**CaZn2Sb2 (P-3m1): finding the pressure that gives a chosen density**

This section determines the pressure at which CaZn2Sb2 (P-3m1) attains a density of 5.730 g/cm³, with a tolerance of 0.010 g/cm³. All runs use PET-OMAD-S in UPET. The settings open to calculation are 0, 0.5, 1, 1.5 and 2 GPa.

We begin at 0 GPa. The result is 5.575 g/cm³. The value so far is too low. It is known that pressure raises the density. The next setting is therefore 1 GPa, on the side this points to. It gives 5.685 g/cm³.

A linear estimate from the last two runs puts the target near 1.41 GPa. We run at 1.5 GPa, the closest available setting, and obtain 5.736 g/cm³. This meets the target of 5.730 g/cm³ within the tolerance. The search stops after three runs.